## Selecting from films with (11-20) faces by surface energy

Out of 13 films with (11-20) faces, one with a surface energy of 0.76 J/m² is sought, within 0.10 J/m². Each candidate is calculated in turn with LDA in GPAW.

For each candidate, the mean nearest-neighbour distance is already known from previous calculations. The table lists these values.

<table>
<tr><th>candidate</th><th>crystal structure</th><th>film</th><th>mean nearest-neighbour distance (Å)</th></tr>
<tr><td>MoP(11-20)</td><td>WC type</td><td>6.4 Å</td><td>2.3772</td></tr>
<tr><td>Al2InSb3(11-20)</td><td>P3m1</td><td>4.4 Å</td><td>2.6228</td></tr>
<tr><td>NaBiF4(11-20)</td><td>R-3m</td><td>8.0 Å</td><td>2.2063</td></tr>
<tr><td>GaAuTe2(11-20)</td><td>P3m1</td><td>4.4 Å</td><td>2.5677</td></tr>
<tr><td>Pb2TeSe(11-20)</td><td>R-3m</td><td>4.4 Å</td><td>2.8378</td></tr>
<tr><td>Ga2GeTe(11-20)</td><td>R3m</td><td>8.3 Å</td><td>2.4867</td></tr>
<tr><td>PtTe2(11-20)</td><td>CdI2 type</td><td>4.1 Å</td><td>2.5220</td></tr>
<tr><td>HfTaC2(11-20)</td><td>R-3m</td><td>7.9 Å</td><td>2.1442</td></tr>
<tr><td>CsICl2(11-20)</td><td>R-3m</td><td>6.0 Å</td><td>2.7595</td></tr>
<tr><td>MgGeO3(11-20)</td><td>R-3</td><td>9.8 Å</td><td>1.8715</td></tr>
<tr><td>AlInSbN(11-20)</td><td>R3m</td><td>5.8 Å</td><td>2.0857</td></tr>
<tr><td>ZnGaNiBi(11-20)</td><td>P3m1</td><td>4.1 Å</td><td>2.3707</td></tr>
<tr><td>AlGaInAs3(11-20)</td><td>P3m1</td><td>8.1 Å</td><td>2.4520</td></tr>
</table>

Previous results for films with (11-20) faces suggest a link: a larger mean nearest-neighbour distance mostly comes with a lower surface energy. The choice of candidates follows this. First comes Pb2TeSe(11-20), with a surface energy of 0.34 J/m². Since the value is too low, CsICl2(11-20) is chosen next for its smaller mean nearest-neighbour distance, 2.7595 Å. It gives 0.13 J/m². The value for CsICl2(11-20) moved the wrong way. The rule of thumb based on the mean nearest-neighbour distance is only a guide, and the search continues. Since the value is too low, Al2InSb3(11-20) is chosen next for its smaller mean nearest-neighbour distance, 2.6228 Å. It gives 0.54 J/m². Joining the last two results by a straight line suggests a mean nearest-neighbour distance of about 2.5494 Å. GaAuTe2(11-20), at 2.5677 Å, is the nearest remaining candidate and gives 0.22 J/m². For GaAuTe2(11-20) the value went the wrong way, contrary to the rule of thumb. The mean nearest-neighbour distance alone does not decide the outcome, and the search continues. Since the value is too low, AlGaInAs3(11-20) is chosen next for its smaller mean nearest-neighbour distance, 2.4520 Å. It gives 0.73 J/m². This is the crystal the search was aiming for.